## Crystals of space group P4/mmm: search for a set elastic constant C13

This search looked for a crystal among 10 crystals of space group P4/mmm whose elastic constant C13 came to 111.1 GPa within 5.0 GPa, calculating each candidate in turn with MACE-MPA-0 in MACE 0.3.16. Values of the volume per atom, taken from earlier calculations, were available for all candidates and are listed below.

\begin{tabular}{lr}
\hline
candidate & volume per atom (Å³) \\
\hline
Zn3CdO4 & 11.16 \\
HfVN2 & 10.48 \\
Ba3ZrPb2O9 & 16.11 \\
Al2CoMo & 13.29 \\
CaCd2PbO4 & 15.61 \\
WSeO6 & 13.61 \\
La3Al2FeO9 & 11.47 \\
Sr2HfTiO6 & 13.28 \\
Ba2YNbO6 & 15.88 \\
CdFeCo2 & 13.54 \\
\hline
\end{tabular}

The choice of candidates followed earlier results for crystals of space group P4/mmm, in which a larger volume per atom mostly came with a lower elastic constant C13.

First, Al2CoMo was calculated, giving 143.5 GPa. A result that high called for a larger volume per atom. The next candidate, WSeO6, with a volume per atom of 13.61 Å³, gave -17.4 GPa. A result that low called for a smaller volume per atom. The next candidate, CdFeCo2, with a volume per atom of 13.54 Å³, gave 120.5 GPa. After three runs, the search was closed with no crystal found. The guiding rule and the earlier results placed the volume per atom of the wanted crystal between 13.54 Å³ and 13.61 Å³. No candidate left to try lay in this interval. The nearest value obtained was 120.5 GPa, for CdFeCo2.